Which of 12 crystals of space group P2/m has a transverse speed of sound of 1.094 km/s, within 0.050 km/s? Candidates are calculated one after another with SevenNet-0, run in SevenNet 0.13.0.

Known mean nearest-neighbour distance of the candidates, from previous calculations:

| candidate | mean nearest-neighbour distance (Å) |
|---|---|
| TaNb3O8 | 2.01 |
| Co3Ni4Ag | 2.47 |
| MnCoAs4 | 2.38 |
| Mn3Al6NiCu2 | 2.55 |
| Al2WMo3 | 2.66 |
| ZrTaW2 | 2.77 |
| Co3Ni4Cu | 2.47 |
| TaNb3Se8 | 2.58 |
| Mn2ZnCoF8 | 2.08 |
| HfTiTa2N4 | 2.18 |
| Cu2AgPt | 2.68 |
| MnFeNiPt | 2.56 |

Earlier results for crystals of space group P2/m show that those with a larger mean nearest-neighbour distance mostly have a lower transverse speed of sound. This was used to guide the choice.

1. A first calculation, for TaNb3O8, gives 3.174 km/s.
2. The result is too high, so a crystal with a larger mean nearest-neighbour distance is taken next: ZrTaW2, with 2.77 Å. It gives 1.080 km/s.

The crystal sought has been found.